At which biaxial strain in the (001) plane does the density of MnFeMo4B4 (P4/m) come to 8.38 g/cm³, within 0.02 g/cm³? This is answered by PBEsol calculations carried out in VASP 6.6.1. Calculations can be carried out only at 0, +1, +2 and +3 %.

The calculation at 0 % yields 8.69 g/cm³. It is known that stretching a crystal usually lowers its density. With the current value too high, +1 % was therefore chosen next, and 8.59 g/cm³ was obtained.

From a straight line through the last two results, the target is expected at about +3.1 %. The run at +3 %, the nearest possible, gives 8.38 g/cm³. The target of 8.38 g/cm³ is thus met within the tolerance, and the search is concluded after three runs.